### Search for a target minimum direct gap among sheets that contain selenium

We looked for a minimum direct gap of 0.27 eV, within 0.05 eV, among 12 sheets that contain selenium. One candidate at a time was calculated with LDA in CP2K. Previous calculations give the mean nearest-neighbour distance of all candidates. They are summarised in the table that follows.

| candidate | form | mean nearest-neighbour distance (Å) |
|---|---|---|
| AlSe | 5 layers | 2.4404 |
| BiSbTe2Se | 3 layers | 2.9684 |
| MoSe2 | parallel, Se over Mo | 2.5100 |
| ScSnSbSe4 | single layer | 2.7549 |
| GaTlSe2 | single layer | 2.5559 |
| ScSbTeSe2 | single layer | 2.7726 |
| GeBi2Te2Se2 | single layer | 2.8773 |
| GaInSe2 | parallel, Se over Se | 2.5349 |
| Mo4Te2SeS5 | single layer | 2.4433 |
| Mo2TeSe3 | single layer | 2.5402 |
| Sc2Se3 | single layer | 2.6089 |
| Sc2Bi2Te5Se | single layer | 2.8425 |

Earlier results for sheets that contain selenium show that those with a larger mean nearest-neighbour distance mostly have a smaller minimum direct gap. This trend guides the choice of candidates.

For the first candidate, GeBi2Te2Se2, the minimum direct gap came out as 0.46 eV.

The value was too high. The next candidate, BiSbTe2Se, has a larger mean nearest-neighbour distance of 2.9684 Å, and it gave 0.24 eV.

It is therefore the crystal that was looked for. The search required two runs.